Using VASP with LDA, I searched for the pressure at which the density of B2AsN (P-4m2) comes to 5.04 g/cm³, within 0.01 g/cm³. The runs are limited to the following settings: 0, 2, 4 and 8 GPa.

Starting at 2 GPa gives 4.99 g/cm³.
The value so far is too low. Since pressure raises the density, the next run goes to 8 GPa, which gives 5.12 g/cm³.
A straight line through the last two runs reaches the target at about 4.3 GPa. The nearest available setting is 4 GPa, which gives 5.04 g/cm³.
Close enough to the target of 5.04 g/cm³. Done after three runs.